Question: at which biaxial strain in its plane does the band gap of InSe (single layer) reach 1.137 eV, within 0.030 eV? Answered with PBE calculations in VASP 6.6.1. The available settings are 0, +1, +2 and +3 %, and no runs can be made at other values.

First run at 0 %: 1.390 eV. The first run used a setting at one end of the available range, and its value came out too high. Only settings on one side remain, so the next run uses +2 %. It gives 1.064 eV. Runs at 0 % and +2 % enclose the target. The run at +1 % in between gives 1.225 eV. No available setting is within the tolerance. Between the neighbouring settings +1 % and +2 % the result passes 1.137 eV, but neither value is near enough. +2 % is closer and gives 1.064 eV. Drawing a straight line between the two results gives about +1.5 % as the crossing point.